## Which of the vanadium-doped crystals that contain silicon has the change in volume per atom we want

The goal is to find, among 17 vanadium-doped crystals that contain silicon, one with a change in volume per atom of −0.546 % to within 0.100 %. We compute the change in volume per atom candidate by candidate, using PBEsol in the unnamed plane-wave code. Here is the distance to the site's neighbours for every candidate, taken from earlier calculations:

| candidate | crystal structure | defect | mean distance to neighbours (Å) |
|---|---|---|---|
| Si2N2O | Cmc2_1 | V-doped, cell of 40 atoms | 1.83 |
| SiSn6O8 | F-43m | V-doped, cell of 60 atoms | 1.73 |
| ZrHfSi2O8 | Cm | V-doped, cell of 36 atoms | 1.94 |
| W2MoSi4Ge2 | Fmm2 | V-doped, cell of 27 atoms | 2.61 |
| Si2SnO6 | C2 | V-doped, cell of 36 atoms | 1.78 |
| MgSiN2 | Pna2_1 | V-doped, cell of 32 atoms | 1.86 |
| TiReSi | P-62m | V-doped, cell of 27 atoms | 2.44 |
| W2MoSi6 | C222 | V-doped, cell of 36 atoms | 2.57 |
| SiO2 | rutile | V-doped, cell of 48 atoms | 1.88 |
| Y2Si2O7 | C2/m | V-doped, cell of 33 atoms | 1.78 |
| TiSi2 | Fddd | V-doped, cell of 36 atoms | 2.62 |
| CdSiP2 | I-42d | V-doped, cell of 40 atoms | 2.39 |
| SiGe | zinc blende | V-doped, cell of 54 atoms | 2.43 |
| TaW2Si6 | C2/m | V-doped, cell of 45 atoms | 2.59 |
| W4Si5Ge3 | Cm | V-doped, cell of 36 atoms | 2.62 |
| CrSi2 | I4/mmm | V-doped, cell of 27 atoms | 2.50 |
| SiC | R3m | V-doped, cell of 70 atoms | 1.95 |

So for vanadium-doped crystals that contain silicon, earlier results say the distance to the site's neighbours and the change in volume per atom mostly move in opposite directions. A larger distance to the site's neighbours tends to mean a smaller change in volume per atom, and we pick on that basis.

Our first calculation is for V-doped CrSi2, which comes to 0.794 %.

The result exceeds the target, and the search turns to a larger distance to the site's neighbours. The choice is V-doped TiSi2, at 2.62 Å, which yields −0.879 %.

Drawing a straight line through these two points, the target falls near a distance to the site's neighbours of 2.60 Å. Closest among the remaining crystals is V-doped W2MoSi4Ge2 (2.61 Å), which gives −0.577 %.

This is the crystal that meets −0.546 %, and we stop.